**Selection of elemental crystals by longitudinal speed of sound**

This entry searches 14 elemental crystals for a longitudinal speed of sound of 4.759 km/s, within 0.200 km/s. Each candidate is calculated in turn with PET-OMAD-S in UPET. Earlier calculations give the mean nearest-neighbour distance of each candidate. They are listed below.

```
candidate	mean nearest-neighbour distance (Å)
Fe (fcc)	2.407
Ge (I4/mmm)	2.447
P (R-3m)	2.303
Pd (R-3m)	2.726
Mo (bcc)	2.711
Sn (diamond)	2.827
Cu (P6_3/mmc)	2.519
Ge (P4_32_12)	2.485
W (bcc)	2.732
La (fcc)	3.628
Te (P3_221)	2.944
Te (P4/mmm)	3.144
Ga (Cmce)	2.483
Zr (hcp)	3.148
```

Among elemental crystals, those with a larger mean nearest-neighbour distance mostly have a lower longitudinal speed of sound. The search uses this as a guide. First candidate: Fe, with a longitudinal speed of sound of 7.743 km/s. Too high. Te (P4/mmm) is chosen next for its larger mean nearest-neighbour distance of 3.144 Å. The result is 2.917 km/s. By a straight line through the last two results, the target lies at a mean nearest-neighbour distance of about 2.863 Å. Among those not yet calculated, Sn is closest, with 2.827 Å. Its result is 3.424 km/s. This is too low. A crystal with a smaller mean nearest-neighbour distance is next: Cu, with 2.519 Å. It gives 4.891 km/s. The crystal meets the target. No further candidates are needed.